**Selecting a crystal by effective hole mass from crystals of three elements**

Which of 14 crystals of three elements comes to an effective hole mass of 2.296 mₑ, within 0.080 mₑ? Calculations with PBEsol in FLEUR, made one candidate at a time, answer this. I took the structures from an earlier relaxation with PBE.

The table below lists the band gap of each candidate, taken from earlier calculations.

| candidate | band gap (eV) |
|---|---|
| CeSO (half-Heusler) | 1.120 |
| Sc3InN4 (R-3m) | 0.619 |
| TlPbI3 (cubic perovskite) | 1.354 |
| LaScO3 (P3m1) | 3.427 |
| HfSnO4 (Cmmm) | 2.076 |
| Pb3SeS2 (I4/mmm) | 0.340 |
| HfPtGe (half-Heusler) | 1.060 |
| Al4As3P (P-43m) | 1.270 |
| Ba4PbO5 (I4/mmm) | 1.173 |
| Al3InO6 (R3) | 3.417 |
| GeSnN2 (Ima2) | 0.754 |
| Cs3Tl2Cl5 (P4/mmm) | 3.434 |
| BaLiBi (P-62m) | 0.487 |
| Al3AsP2 (P3m1) | 1.257 |

Earlier results for crystals of three elements show that those with a larger band gap mostly have a larger effective hole mass, and I used this to guide the choice.

1. A first calculation for GeSnN2 gave 0.630 mₑ.
2. The value was too low. Al3InO6 has a larger band gap (3.417 eV) and gave 2.257 mₑ.

With this result inside the tolerance, this crystal is the one sought, found after two runs.